Which strain along [111] under uniaxial stress gives CdTe (zinc blende) a band gap of 0.794 eV, to within 0.005 eV? We find out by calculating with revPBE+D3(BJ) in PySCF 2.15.1. We don't relax the structures in these runs. That step uses PBEsol, a different method, and happens first. The runs are limited to -3, -2, -1 and 0 %, and nothing in between.

The first run, at -1 %, gives 0.822 eV. That lands above the target. To see which way to go, we run a second time at -2 % and get 0.792 eV. That falls inside the tolerance around the target, and we are done after two runs.